Selecting, from crystals that contain calcium, a crystal of given volume per atom

The aim is to identify which of 12 crystals that contain calcium has a volume per atom of 28.97 Å³, to within 0.60 Å³. The volume per atom is calculated with PBE in VASP 6.6.1, one candidate at a time.

The following table lists the known mean atomic mass of each candidate.

| candidate | mean atomic mass (u) |
|---|---|
| CaZn6O7 (Imm2) | 38.88 |
| CaZnCdS3 (P3m1) | 52.34 |
| Ca2Ta2O7 (Fd-3m) | 50.37 |
| BaCaTi2O6 (Amm2) | 36.91 |
| Ca9Ge2SnO3 (P-3m1) | 44.84 |
| Ca2ZrSnO6 (Amm2) | 38.61 |
| Ca3Mn2Ga2 (Pbcm) | 52.79 |
| Ca4Te3Se (Pm-3m) | 77.76 |
| CaAl9Fe3 (R32) | 34.65 |
| CaYAl8 (Cmmm) | 34.48 |
| CaZnPI (R3m) | 65.83 |
| CaV2C2 (P4mm) | 33.20 |

As earlier results for crystals that contain calcium show, those with a higher mean atomic mass mostly have a larger volume per atom as well, and this relationship informs the order in which candidates are examined. As the first candidate, CaZn6O7 is calculated, yielding a volume per atom of 13.04 Å³. To raise the result, a candidate with a higher mean atomic mass is selected, namely Ca4Te3Se (77.76 u). It yields 31.20 Å³. To lower the result, a candidate with a lower mean atomic mass is selected, namely CaZnPI (65.83 u). It yields 29.09 Å³. With this result, the crystal sought has been found, the target of 28.97 Å³ having been met after three runs.